We have 13 crystals that contain tin and want one with a maximum zone-centre phonon frequency without LO shift of 474.59 cm⁻¹, give or take 30.00 cm⁻¹. Each candidate gets its own r2SCAN+D3(BJ)-ATM calculation in the unnamed code.

For each candidate, the table lists the mean atomic mass, which is known beforehand.

| candidate | mean atomic mass (u) |
|---|---|
| SnO2 (Pbcn) | 50.2 |
| SnO (P4/nmm) | 67.4 |
| SnO2 (P4_2/mnm) | 50.2 |
| CaCdSn2P4 (I-4) | 64.2 |
| Hf2SiSnO8 (I-4m2) | 52.6 |
| MgCdSn2P4 (I-4) | 62.3 |
| ZrSn3S8 (R-3m) | 58.7 |
| HfSnO4 (F-43m) | 60.2 |
| Sr2HfSnO6 (Fm-3m) | 56.8 |
| Zn2SiSnO6 (R3) | 37.4 |
| SiGeSn2O8 (I-4m2) | 38.8 |
| SnS2 (CdI2 type) | 60.9 |
| SnO2 (I-42d) | 50.2 |

The search draws on a trend in earlier results for crystals that contain tin. Those with a higher mean atomic mass mostly show a lower maximum zone-centre phonon frequency without LO shift. The first candidate is Sr2HfSnO6, and its maximum zone-centre phonon frequency without LO shift comes out at 859.77 cm⁻¹. Since the value lies above the target, we choose SnO for its higher mean atomic mass, 67.4 u. Its result is 477.31 cm⁻¹. This crystal fits the target, and the search finishes after two runs.